The question was at which biaxial strain in the (0001) plane the band gap of GaInP2 (P3m1) came to 0.52 eV, within 0.01 eV. This was answered by PBEsol calculations in VASP. Only the settings -2.4, -1.2, 0, +1.2 and +2.4 % were available for runs.

Started at 0 %. Result: 0.61 eV. Too high. With only one point the direction was not known, so a second run followed at -2.4 %, giving 0.72 eV. A linear estimate placed the target at about +2.0 %. The run was made at +2.4 % instead, as the nearest possible setting, and gave 0.43 eV. The last two results, joined by a straight line, put the target near +0.9 %. The next run was at +1.2 %, the closest available, and gave 0.52 eV. This result was close enough to the target of 0.52 eV, within the tolerance, and the search was finished.